We vary the strain along [1-100] under uniaxial stress for MgCd4Te5 (R3m). The goal is a band gap of 0.837 eV, within 0.004 eV. The calculations use PBEsol in the unnamed plane-wave code. Only a fixed set of settings is available. These are 0, +0.75, +1.5 and +2.25 %.

The first run is at 0 %. It gives 0.862 eV. The first run used the setting at one end of the range, and its result was too high. Only settings on one side of it are left. The next run uses +0.75 %. It gives 0.836 eV. This result matches 0.837 eV within the tolerance. So the search is complete. An interpolation between the runs puts exactly 0.837 eV at about +0.721 %.